From a set of 12 crystals of three elements, a crystal with a minimum direct gap of 5.653 eV, within 0.200 eV, is to be found by successive mBJ calculations with VASP. Prior to these calculations, all structures were relaxed with PBEsol.

The following table gives the mean atomic mass of each candidate, which is known in advance.

```
candidate         structure  mean atomic mass (u)
Cd2TeSe                P3m1                107.85
CdHgS2                  R3m                 94.28
SnSb2O6               P-31m                 50.91
YTaO4                  P2_1                 55.64
MgBe2H6                C222                  5.38
LiNbO3                  R3c                 29.57
MgTiO3     cubic perovskite                 24.03
PbZrO3                 Pnma                 69.28
Mg4TeSe3                 Cm                 57.72
GaCuTe2               I-42d                 97.12
Mg3Cd5O8               P3m1                 47.68
Al3In2N5                R3m                 38.06
```

For crystals of three elements, it is known from earlier results that the minimum direct gap is mostly smaller where the mean atomic mass is higher. This relation is applied when candidates are chosen.

1. The search begins with Cd2TeSe, for which a minimum direct gap of 1.410 eV is calculated.
2. The result lies below the target, and the next candidate is therefore Al3In2N5, whose mean atomic mass is lower at 38.06 u. A value of 1.813 eV is obtained.
3. Since this result is too low, a crystal with a lower mean atomic mass is selected next: MgBe2H6, with 5.38 u, which gives 7.375 eV.
4. The target is estimated at a mean atomic mass of about 15.50 u by a straight line through the last two points, and MgTiO3, with 24.03 u, is the closest remaining choice. It gives 3.655 eV.

The wanted crystal could not be located among the candidates examined. It is inferred from the results and the governing rule that its mean atomic mass lies between 5.38 u and 24.03 u, a range in which no untried candidate is found. Across the four runs performed, the closest value, 7.375 eV, was computed for MgBe2H6.